For ScInCu2O4 (C2/m), we seek the biaxial strain in the (010) plane at which the band gap comes to 1.388 eV within 0.010 eV, using PBEsol calculations in VASP. Calculations are available only at -4.5, -3, -1.5 and 0 %, so the answer must be chosen from these settings.

In the first run, at 0 %, the value obtained is 1.151 eV. The value from the first run, made at a limiting setting, falls below the target. The search therefore continues on the only side left, where -3 % gives 1.347 eV. A further step in the same direction, to -4.5 %, gives 1.387 eV, the last one having fallen short of the target. The result is within the tolerance, which ends the search after three runs.

The table below lists all runs described above, in the order in which they were performed.

```
strain (%)  band gap (eV)
0                   1.151
-3                  1.347
-4.5                1.387
```